Which biaxial strain in its plane gives WMoSe2S2 (single layer) a mean nearest-neighbour distance of 2.453 Å, within 0.001 Å? We answer this with PET-OMAD-S calculations in UPET. Here the calculation accepts only a few settings, namely 0, +0.8, +1.6 and +3.2 %.

At 0 %, our first run yields 2.431 Å.

The last value is too low, and stretching a crystal usually moves its atoms apart. So we step to +1.6 %, where the calculation returns 2.442 Å.

If we draw a straight line through the last two results, it hits the target near +3.20 %. At +3.2 %, the nearest setting, we obtain 2.453 Å.

This is within the tolerance, so the search stops here.